The question is at which thickness of a film with (110) faces the surface energy of Al2NiPt (P4/mmm) reaches 1.722 J/m², within 0.006 J/m². We answer it with PBEsol calculations in SIESTA 5.4.2. We can only run the calculation at a fixed set of settings, namely 4.2, 6.3, 8.4 and 10.5 Å.

We start at 6.3 Å and get 1.637 J/m². The result is too low. To find out which direction helps, we make a second run at 10.5 Å, which comes out at 1.609 J/m².

We moved away from the target, so the next run is on the other side, at 4.2 Å, giving 1.720 J/m². This is close enough to the target of 1.722 J/m², and we can stop.